# Controlling the volume per atom of Ir (hcp) through the biaxial strain in the (0001) plane

The question is at which biaxial strain in the (0001) plane the volume per atom of Ir (hcp) reaches 13.53 Å³, within 0.03 Å³. Calculations with LDA in ABINIT provide the answer. Only the settings -2, -1, 0, +1 and +2 % can be examined, as the runs are restricted to these values.

At 0 %, the initial run yields 13.87 Å³. Because stretching a crystal usually gives it more volume, a result that is too high points to the side of the range where -2 % lies, and the run at that setting gave 13.55 Å³. That result falls within the tolerance, which brought the search to an end.